Target: a band gap of 1.036 eV, within 0.030 eV, for SiGe (zinc blende). Setting varied: thickness of a hydrogen-capped film with (110) faces. Method: WC in Quantum ESPRESSO. The crystal structures were relaxed beforehand with PBE. Calculations are available only at 6, 7.9, 9.9 and 11.9 Å.

The first run, at 7.9 Å, gives 1.190 eV. The value lies above the target. With one point the direction is unknown, so a second run follows at 6 Å, giving 1.475 eV. The direction was wrong. At 9.9 Å, on the other side, the value is 1.034 eV. The value falls within the tolerance, and no further runs are needed.